Calculations with WC, carried out in SIESTA, were used to determine the pressure at which the lattice parameter a of AlInAsP (Pmm2) equals 4.069 Å within 0.002 Å. The search is restricted to the computed settings, namely 0, 0.5, 1 and 1.5 GPa.

The first run, at 0 GPa, gives 4.082 Å.

As pressure usually shortens the lattice parameters, and the value obtained so far was too high, the search continued with 0.5 GPa. The result was 4.072 Å.

The change was in the correct direction but too small, so the search continues to 1.5 GPa, which gives 4.054 Å.

The results at 0.5 GPa and 1.5 GPa bracket the target. A run at the intermediate setting 1 GPa gives 4.063 Å.

The closest result, 4.072 Å, was obtained with 0.5 GPa, but it is not within the tolerance. Neither is the result of the neighbouring setting. The two settings, 0.5 GPa and 1 GPa, give values on either side of 4.069 Å, and a linear estimate places the target at approximately 0.67 GPa.